Here I look among 16 crystals that contain indium for one with an effective hole mass of 0.65 mₑ within 0.02 mₑ, calculating each candidate in turn with r2SCAN+D4 in the unnamed plane-wave code.

Here is the minimum direct gap of each candidate as known from earlier calculations.

```
candidate          minimum direct gap (eV)
AlGa4InN6 (R3)                         2.2
Mg2InAgS4 (I-42m)                      2.3
In2SeS (P-6m2)                         1.0
Al2In3P5 (I-4m2)                       1.7
In2AsP (I-42d)                         0.6
In5As2P3 (R3m)                         0.6
GaIn2As2P (Cm)                         0.6
In3AsP2 (I-4m2)                        0.7
GaInSeS (P-6m2)                        1.2
Be2InCuS4 (I-42m)                      2.1
In2SeS (P-3m1)                         1.1
AlIn2AsP2 (P3m1)                       1.2
InS (C2/m)                             2.0
Ga2In5P7 (R3m)                         1.0
AlGa4InAs6 (R3)                        0.9
LiMg2InS4 (I-42m)                      3.3
```

In earlier results for crystals that contain indium, the effective hole mass is mostly larger when the minimum direct gap is larger. This tells me which candidate to try. I begin with InS and get an effective hole mass of 0.42 mₑ. The value is too low, so the next candidate is LiMg2InS4, with a larger minimum direct gap of 3.3 eV. It yields 0.69 mₑ. To bring the value down I need a smaller minimum direct gap, so I calculate Mg2InAgS4 (2.3 eV) and find 0.64 mₑ. That matches the target of 0.65 mₑ within the tolerance, so I stop here.